This part of the data set records a search for the biaxial strain in the (001) plane that brings the mean nearest-neighbour distance of LaRhGe3 (I4mm) to 2.635 Å, to within 0.001 Å, using calculations with PBE in CP2K 2026.2. Because runs are possible only at -1, 0, +1 and +2 %, any setting outside this list lies beyond what the data set can address.

Starting at 0 %, the value obtained is 2.615 Å. The result up to here was too low. Given that stretching a crystal usually moves its atoms apart, the appropriate next setting was +2 %, and it gave 2.635 Å. As this lies within the tolerance of the target, the search ended at this point.